Which of 12 crystals of space group P3m1 that contain sulfur reaches a band gap of 2.1 eV, within 0.1 eV? To answer this, the band gap is computed with G0W0@PBE in VASP for one candidate at a time. A prior relaxation with PBEsol provided the crystal structures on which these calculations are based.

The mean atomic mass of every candidate is already known and is listed in the table below.

```
candidate  mean atomic mass (u)
BeCdSeS                    58.1
Zn3TeSeS                   72.5
ZnCd2S3                    64.4
CdS                        72.2
Mg4TeSeS2                  46.0
KLiS2                      27.5
RbLiS2                     39.1
CuAsS2                     50.6
CdSiCS                     46.1
MgCdHgS3                   72.2
MgZnCd2S4                  55.3
NaLiS2                     23.5
```

For crystals of space group P3m1 that contain sulfur, a higher mean atomic mass has mostly been found together with a smaller band gap in earlier results. The search uses this to decide which candidate to calculate next.

For CdS, the first crystal calculated, the band gap is 1.9 eV.

This is too low, so the next candidate should have a lower mean atomic mass. The choice is ZnCd2S3, whose mean atomic mass is 64.4 u, and it gives 2.1 eV.

Since the result lies within the tolerance around the target of 2.1 eV, this crystal is the one sought, and the search is complete.